Task: among 11 point defects in crystals that contain nitrogen, find one with a substitution energy of 10.2 eV (tolerance 0.4 eV). Method: PBEsol, in Quantum ESPRESSO, one candidate per run.

Change in volume per atom of the candidates, from earlier calculations:

| candidate | crystal structure | defect | change in volume (%) |
|---|---|---|---|
| Sc2GaN3 | P-3m1 | Al-doped, cell of 24 atoms | −0.747 |
| Sc2InN3 | Immm | Pb-doped, cell of 30 atoms | 2.789 |
| BN | zinc blende | As-doped, cell of 54 atoms | 4.354 |
| ZrTiN2 | P-6m2 | Nb-doped, cell of 36 atoms | −0.720 |
| B2PN | P3m1 | Ge-doped, cell of 36 atoms | 0.427 |
| HfNbCN | P3m1 | S-doped, cell of 36 atoms | 2.536 |
| Nb2Cr2CN | P4mm | W-doped, cell of 24 atoms | −0.737 |
| GaN | wurtzite | Mn-doped, cell of 36 atoms | 0.195 |
| ZrHfTiN3 | Imm2 | S-doped, cell of 30 atoms | 3.324 |
| Sc2AlInN4 | I4/mmm | O-doped, cell of 32 atoms | 0.008 |
| Ti4NbN5 | C2/m | S-doped, cell of 30 atoms | 3.712 |

Trend for point defects in crystals that contain nitrogen from earlier results: larger change in volume per atom, mostly higher substitution energy. The candidates are chosen accordingly. Run 1, Pb-doped Sc2InN3: 7.1 eV. Since the last result is too low, the next candidate has a larger change in volume per atom: As-doped BN, at 4.354 %, giving 9.9 eV. This crystal is the one sought, and the search ends.